The task is to tune the pressure for MgCl2 (R-3m) until its minimum direct gap is 7.145 eV, give or take 0.009 eV. Each run is an HSE06@PBE calculation in GPAW. These calculations start from structures relaxed with PBE+D3(BJ). The available settings are 0, 1, 2 and 4 GPa. No other values can be run.

The search begins at 0 GPa, where the value is 6.962 eV. As the first run was made at an end of the range and fell short, there is just one direction left to explore. Trying 2 GPa gives 7.027 eV.

The last step went the right way, but not far enough. So we go further, to 4 GPa. This gives 7.142 eV. Close enough. The search stops after three runs.